Screening crystals that contain germanium for a target band gap

This search covers 15 crystals that contain germanium. The target is a band gap of 3.4 eV, with a tolerance of 0.1 eV, and I calculate the candidates singly with revPBE in GPAW 26.7.0. For the structures I used geometries previously relaxed with PBEsol.

The candidates are listed below with their known values of mean atomic mass.

| candidate | structure | mean atomic mass (u) |
|---|---|---|
| ZrHfSiGe | Pm | 92.6 |
| Si3Ge3N8 | P-6 | 29.6 |
| ZnGeN2 | P2_1/c | 41.5 |
| Si2GeSn | R3m | 61.9 |
| ZrGeO4 | Cmmm | 38.0 |
| TiNi3Si3Ge | Pm | 47.6 |
| GeSiC2 | P3m1 | 31.2 |
| VGaGeC | R3m | 51.3 |
| MgIn2GeO6 | P4/mmm | 42.3 |
| Si2Ge3SnN8 | Pm | 36.1 |
| Si3Ge3N8 | C2 | 29.6 |
| Ge3N4 | P6_3/m | 39.1 |
| ZrGe2O6 | C222 | 36.9 |
| Ni3WSi3Ge | Pm | 64.6 |
| Ge3SeS2 | P-3m1 | 60.2 |

For crystals that contain germanium, the band gap is mostly smaller where the mean atomic mass is higher, according to earlier results. This guided my choice.

1. The first calculation, for Ge3N4, gives 2.2 eV.
2. The value is too low. So the next pick is Si3Ge3N8 (P-6), whose mean atomic mass is lower, at 29.6 u. It gives 3.3 eV.

With this result, I have found the crystal I was looking for, after two runs.